# A target minimum direct gap among crystals that contain lead

We search 11 crystals that contain lead for one with a minimum direct gap of 1.603 eV, within 0.080 eV. One candidate at a time is calculated with revPBE in GPAW. Before these calculations, the structures had been relaxed with PBE, which is a different method.

We already know the mean atomic mass of each candidate. These values are listed here.

```
candidate   structure  mean atomic mass (u)
ZrTiPb2O6        Pmm2                    65
Pb6Te5O          C2/m                   158
SnPb4Te4Se       Imm2                   154
ZrTiPb2O6        P4mm                    65
Ba2TiPbO6        P4mm                    63
MgPbSeS          Pmm2                    86
Sr2HfPbO6      P4/mmm                    66
PbTiO3         I4/mcm                    61
Cs2SnPbI6      P4/mmm                   135
Pb6Se5S          C2/m                   139
Pb6S5O           C2/m                   118
```

To decide which candidate to try, we use what is known about crystals that contain lead. Earlier results show that those with a higher mean atomic mass mostly have a smaller minimum direct gap.

First, Ba2TiPbO6 is calculated. The result is a minimum direct gap of 1.355 eV. To raise the result, we choose a lower mean atomic mass. The candidate PbTiO3 (61 u) gives 1.613 eV. This crystal meets the target of 1.603 eV within the tolerance. The search ends here, after two runs.